Using GPAW with PBEsol, we search for the share of Ge replaced by C at which Si2Ge3Sn (I-4m2) has a lattice parameter c of 17.02 Å, to within 0.03 Å. Runs can be done at 0, 3.7, 6.67 and 16.67 %, but not at any setting in between or beyond.

The first run, at 0 %, gives 17.25 Å. Starting at one end of the range gave a value above what we want. From here the search can only go one way, so we try 3.7 %. The result is 17.16 Å. Drawing a straight line through the last two points puts the target near 9.5 %, so we run at 6.67 %, the closest setting available, and get 17.03 Å. This lies within the tolerance, and we stop here after three runs.